**Electron affinity across films that contain sulfur: a targeted search**

With r2SCAN in the unnamed code, 11 films that contain sulfur are calculated one at a time until an electron affinity within 0.1 eV of 3.9 eV is found. The structures used here come from an earlier relaxation carried out with PBE.

Values of band gap from earlier calculations are given for all candidates in the table below.

```
candidate             crystal structure                    film  band gap (eV)
CdPbSeS(11-20)                      R3m                   6.3 Å            2.0
CuAgAs2S2(100)                   Pmn2_1                   5.8 Å            1.3
ZnCd3Se2S2(010)                      Cm                  10.4 Å            1.9
TaAgS3(110)                        Cmcm                  13.2 Å            0.2
NaNdS2(11-20)                      R-3m                   4.1 Å            1.6
PdSeS(100)                       Pca2_1                   8.8 Å            0.8
Mg2Zn3SnSe3S3(10-10)               P31m                  18.1 Å            1.6
RbLuSO(11-20)                       R3m                   5.5 Å            2.4
K6Au6Ge3Se8S4(010)                    –  10 Å, S at the surface            1.8
Ag4GeCS6(010)                        Cm                  11.8 Å            0.9
ReMoTe2S2(110)                     Imm2                  10.2 Å            0.2
```

For films that contain sulfur, previous results show that the electron affinity is mostly smaller where the band gap is larger. The next candidate is chosen with this in mind. First to be calculated is Mg2Zn3SnSe3S3(10-10), with 3.3 eV. Below target. Next: CuAgAs2S2(100), smaller band gap (1.3 eV). Result: 3.9 eV. This is the crystal that was sought, and the search ends.